## Selection of a crystal with a given band gap from crystals of space group R3m

Objective: identify which of 14 crystals of space group R3m has a band gap of 0.36 eV, within 0.07 eV. The band gap is calculated for one candidate at a time with PBE+D3(BJ) in SIESTA. Prior to these calculations, all structures were relaxed with PBEsol. Known values of mean atomic mass for all candidates:

<table>
<tr><th>candidate</th><th>mean atomic mass (u)</th></tr>
<tr><td>Al5Sb4As</td><td>69.69</td></tr>
<tr><td>Hg5Se2S3</td><td>125.71</td></tr>
<tr><td>Al4Sb2AsP</td><td>57.17</td></tr>
<tr><td>Al2GaIn2As5</td><td>72.79</td></tr>
<tr><td>In4Sb2AsP</td><td>101.09</td></tr>
<tr><td>Si4SnC5</td><td>29.11</td></tr>
<tr><td>Al2Ga3Sb2As3</td><td>73.14</td></tr>
<tr><td>AlBP2</td><td>24.93</td></tr>
<tr><td>AlBAs2</td><td>46.91</td></tr>
<tr><td>Ga5As2P3</td><td>59.14</td></tr>
<tr><td>Ga4Sb2AsP</td><td>78.54</td></tr>
<tr><td>Al2SbP</td><td>51.67</td></tr>
<tr><td>SiC</td><td>20.05</td></tr>
<tr><td>AlBN2</td><td>16.45</td></tr>
</table>

Earlier results for crystals of space group R3m show that those with a higher mean atomic mass mostly have a smaller band gap. This guides the choice of candidates.

Starting with Hg5Se2S3, the calculation yields a band gap of 0.00 eV. Below target. Selecting a lower mean atomic mass: In4Sb2AsP, mean atomic mass 101.09 u, result 0.00 eV. To raise the result, Ga4Sb2AsP is chosen, whose mean atomic mass is lower (78.54 u). Its value is 0.00 eV. The value is too low. Al5Sb4As, with its lower mean atomic mass of 69.69 u, is calculated next and yields 0.51 eV. Assuming a linear relation between the last two points gives 72.29 u. The remaining candidate closest to this in mean atomic mass is Al2GaIn2As5 (72.79 u). Its value is 0.40 eV. Al2GaIn2As5 meets the target with 0.40 eV. The search required five runs.